Calculations with PBEsol in GPAW are made, one candidate after another, to find which of 11 crystals of space group P-4m2 that contain selenium reaches a minimum optical phonon frequency of 59.9 cm⁻¹ within 2.0 cm⁻¹. The table below gives, for each candidate, the mean nearest-neighbour distance obtained in earlier calculations.

\begin{tabular}{lr}
\hline
candidate & mean nearest-neighbour distance (Å) \\
\hline
KInSe2 & 2.74 \\
Be4Te3Se & 2.36 \\
CsKCdSe2 & 3.00 \\
ZnPbSe2 & 2.59 \\
Mg4Te3Se & 2.71 \\
Mg2SeS & 2.49 \\
Hg2SeS & 2.59 \\
LiInSe2 & 2.54 \\
Zn2SeS & 2.36 \\
Zn2TeSe & 2.50 \\
HgCdSe2 & 2.64 \\
\hline
\end{tabular}

The selection is guided by a trend found earlier for crystals of space group P-4m2 that contain selenium: those with a larger mean nearest-neighbour distance tend to have a lower minimum optical phonon frequency.

1. The search begins with Be4Te3Se. Its minimum optical phonon frequency is calculated to be 75.8 cm⁻¹.
2. A larger mean nearest-neighbour distance is called for, as the last value was too high. For Mg2SeS, with a mean nearest-neighbour distance of 2.49 Å, the calculation gives 96.4 cm⁻¹.
3. The outcome for Mg2SeS departs from what the mean nearest-neighbour distance would suggest, moving away from the target. With this in mind, the search is continued. A larger mean nearest-neighbour distance is called for, as the last value was too high. For KInSe2, with a mean nearest-neighbour distance of 2.74 Å, the calculation gives 35.5 cm⁻¹.
4. A straight line through the last two results places the target at a mean nearest-neighbour distance of about 2.64 Å. Of the remaining candidates, HgCdSe2 comes nearest (2.64 Å), and it gives 27.8 cm⁻¹.
5. Against the expected tendency, HgCdSe2 lies further from the target. Evidently the mean nearest-neighbour distance does not determine the result alone. The search proceeds. A smaller mean nearest-neighbour distance is called for, as the last value was too low. For Zn2TeSe, with a mean nearest-neighbour distance of 2.50 Å, the calculation gives 59.2 cm⁻¹.

Its value lies within the tolerance, and this crystal is accordingly the one that was sought. The search required five runs.